### Finding the strain along [0001] under uniaxial stress that gives NbCrGe (P-62m) a chosen volume per atom

Calculations with PBEsol in VASP 6.6.1 seek the strain along [0001] under uniaxial stress at which the volume per atom of NbCrGe (P-62m) equals 14.516 Å³, within 0.010 Å³. Calculations are available only at 0, +1.5, +3 and +4.5 %.

The first run is made at 0 %. The result is 14.315 Å³. So far the value was too low. The search moved to +1.5 % because stretching a crystal usually gives it more volume. This run gave 14.382 Å³. By a linear estimate, the target lies at about +4.5 %. The run is made at +4.5 %, the nearest possible setting. It yields 14.517 Å³. This is close enough to the target. The search took three runs in all.